The question to be answered is at which biaxial strain in the (001) plane the volume per atom of K2La2SiC3O12 (Pm) reaches 14.060 Å³, within 0.008 Å³. It is answered by calculations with PBEsol in VASP. Calculations can be carried out at the following settings only: 0, +0.75, +1.5 and +2.25 %.

A starting value of 13.899 Å³ is obtained at 0 %. The next setting is fixed by the observation that stretching a crystal usually gives it more volume. As the present value is too low, the run is made at +1.5 %. It gives 14.034 Å³. As the previous step was correct in direction but short of the target, the next run is made at +2.25 %, giving 14.062 Å³. With 14.062 Å³ at +2.25 %, the result lies within the tolerance, and the search is ended after three runs. By interpolation between the runs, a value of exactly 14.060 Å³ is estimated at approximately +2.196 %.